At which pressure does the density of Nb2Co7 (C2/m) reach 9.902 g/cm³, within 0.030 g/cm³? We answered this with calculations using PBEsol in VASP. Calculations are available only at 0, 5, 10 and 15 GPa, so the answer is limited to these settings.

Starting at 0 GPa, we obtain 9.518 g/cm³.

Given that pressure raises the density, a value that is too low points toward 5 GPa, and the run there gave 9.711 g/cm³.

A straight line through the last two runs reaches the target at about 9.9 GPa. The nearest available setting is 10 GPa, which gives 9.896 g/cm³.

This is within the tolerance, which ends the search after three runs.